The search concerns which of 13 crystals of space group Fmmm has a Debye temperature of 398.20 K to within 5.00 K. Candidates are evaluated one by one using PET-MAD-S 1.6 in UPET 0.3.1.

Below, the candidates are given with the volume per atom known from earlier calculations.

```
candidate  volume per atom (Å³)
NbW2Mo2                  16.301
Hf2Te2HF3                23.440
Ta2Mo                    17.216
Nb2W3                    16.733
VW2Si4Ge2                13.651
AgSi4                    17.861
WMo6                     15.842
NbMo2                    16.445
NbMo4                    16.190
WMo2                     15.873
NbW6                     16.224
TaMo2                    16.400
Nb3W2                    17.264
```

Earlier results for crystals of space group Fmmm show that a larger volume per atom mostly goes with a lower Debye temperature, and this trend is used to guide the choice of candidates.

For Nb3W2, chosen as the starting candidate, the Debye temperature is found to be 277.54 K.

The value falls short of the target, so a candidate with a smaller volume per atom is chosen. For VW2Si4Ge2 (13.651 Å³), 565.88 K is obtained.

Linear estimation based on the last two results indicates a volume per atom of roughly 15.752 Å³. The candidate nearest to this, WMo6 at 15.842 Å³, results in 399.01 K.

With this value, the target of 398.20 K is reached, and this crystal was taken as the answer after three runs.